# A scan over the pressure to reach a wanted lattice parameter c for HfSi3C4 (P3m1)

Using SevenNet with SevenNet-l3i5, we search for the pressure at which HfSi3C4 (P3m1) has a lattice parameter c of 10.6754 Å, to within 0.0050 Å. Runs can be done at 0, 1.5, 3 and 6 GPa, but not at any setting in between or beyond.

We start at 0 GPa and get 10.7243 Å. The value we have is too high, and we know that pressure usually shortens the lattice parameters. That points us to 3 GPa. This run gives 10.6720 Å. That falls close enough to 10.6754 Å, and the search is done. Between the runs, an interpolated estimate for exactly 10.6754 Å is about 2.80 GPa.